In-plane stress of Pb6Te2SeS3 (C2/m) as a function of biaxial strain in the (100) plane

The aim is the biaxial strain in the (100) plane at which Pb6Te2SeS3 (C2/m) has an in-plane stress of −0.848 GPa, within 0.090 GPa. Runs with PET-OMAD-S in UPET are used to find it. Runs are available only at -1, -0.5, +0.5 and +1 %.

The search starts at +1 %, which gives 0.825 GPa. It is known that more stretching needs more tensile stress. The value so far being too high, −0.5 % was chosen next and gave −0.438 GPa.

A straight line through the last two runs reaches the target at about −0.99 %. The nearest available setting, −1 %, gives −0.898 GPa. The value is close enough to the target, so no further run is needed. The search took three runs.